The question here is at which strain along [010] under uniaxial stress the minimum direct gap of Si4Ge5Sn (Cm) comes within 0.01 eV of 0.55 eV. I answered it with PBEsol calculations in VASP 6.6.1. My runs can be set up at -1.5, -0.75, 0, +0.75 and +1.5 % and nowhere else.

At +0.75 %, the first run gives 0.53 eV. The value is too low. With a single run the direction is not yet clear, so I tried 0 % next, which gives 0.51 eV. The linear estimate from the last two runs is about +1.50 %. I used +1.5 %, the nearest setting available, and it gives 0.55 eV. The result meets the target of 0.55 eV within the tolerance, so the search ends after three runs.

The following table repeats each run described above, in the sequence in which it was made.

\begin{tabular}{lr}
\hline
strain (\%) & minimum direct gap (eV) \\
\hline
0.75 & 0.53 \\
0 & 0.51 \\
1.5 & 0.55 \\
\hline
\end{tabular}